**Finding the pressure that gives ZrIn2PbO6 (R32) a wanted density**

We look for the pressure that brings the density of ZrIn2PbO6 (R32) to 7.802 g/cm³, allowing a deviation of 0.010 g/cm³. The runs are r2SCAN calculations carried out in VASP 6.6.1. Calculations are available only at 0, 1.5, 3 and 4.5 GPa, so the answer has to be chosen from among these settings.

We begin at 0 GPa and obtain 7.630 g/cm³. As the value we have is too low, we use the fact that pressure raises the density to decide where to go next. This points to 1.5 GPa, for which the calculation gives 7.714 g/cm³. On a straight line through the last two points, the target lies at about 3.1 GPa. The closest setting we can use is 3 GPa, and there the result is 7.796 g/cm³. This meets the target of 7.802 g/cm³ within the tolerance, which ends the search.